We want to find the strain along [010] under uniaxial stress at which Al2Ga3InN6 (Pm) has a volume per atom of 11.69 Å³, give or take 0.01 Å³. To get there, we run PBEsol in VASP. The runs are limited to -1, 0, +1 and +2 %, with nothing in between.

Our first run is at −1 %, and it comes out at 11.64 Å³. We know that stretching a crystal usually gives it more volume. With the current value too low, the sensible next step is 0 %, and that gives 11.70 Å³. That's within the tolerance of the target, so we can stop here. To hit 11.69 Å³ exactly, interpolation between the runs suggests about −0.17 %.